**Finding the share of Se replaced by Te that gives ZnIn2Se4 (I-42m) a target mean nearest-neighbour distance**

For ZnIn2Se4 (I-42m), the share of Se replaced by Te giving a mean nearest-neighbour distance of 2.7077 Å within 0.0100 Å is sought through r2SCAN calculations in VASP 6.6.1. The accessible settings are limited to 0, 25, 50, 75 and 100 %.

The first run, at 25 %, gives 2.5404 Å. This is too low, and one run does not indicate the direction, so a second run at 0 % follows. It gives 2.5096 Å.

The wrong direction was taken last time. A run at 50 % returns 2.5723 Å. Further along, at 100 %, the result is 2.7119 Å. Since this matches the target of 2.7077 Å within the tolerance, no further runs are needed.